# Finding the biaxial strain in the (001) plane that gives GaIn2AsP2 (Imm2) a set density

We sought the biaxial strain in the (001) plane at which the density of GaIn2AsP2 (Imm2) reached 4.86 g/cm³ to within 0.01 g/cm³, using WC calculations in GPAW 26.7.0. Runs were possible only at -0.75, 0, +0.75 and +1.5 %.

The search began at +0.75 %, with a result of 4.89 g/cm³.

So far the value had been too high. As stretching a crystal usually lowers its density, the search continued at +1.5 %, where the result was 4.86 g/cm³.

This met the target of 4.86 g/cm³ within the tolerance after two runs in total.